**The density of Si2GeC (Cm) as a function of pressure**

Calculations with PBEsol in GPAW 26.7.0 are used to find the pressure at which the density of Si2GeC (Cm) comes to 4.005 g/cm³, to within 0.020 g/cm³. Calculations are available only at 0, 4, 8 and 16 GPa.

A first calculation at 8 GPa yields 4.132 g/cm³. Because pressure raises the density, a value that is too high points to 0 GPa as the next setting. This run gives 3.885 g/cm³. On a linear estimate from the last two points, the target would be met at about 3.9 GPa. A run at 4 GPa, the nearest setting available, gives 4.016 g/cm³. This is within the tolerance of the target, and the search ends here.